For TaVO5 (Cmcm), we search for the pressure that gives a density of 4.940 g/cm³ within 0.020 g/cm³. The calculations use PBEsol in VASP. The available settings are 0, 2, 4 and 6 GPa, and no others.

Our first run uses 0 GPa and returns 4.649 g/cm³. The current result is too low. It is known that pressure raises the density. The search accordingly steps to 4 GPa, where the value becomes 4.937 g/cm³. The result of 4.937 g/cm³ at 4 GPa satisfies the target, and we end the search after two runs.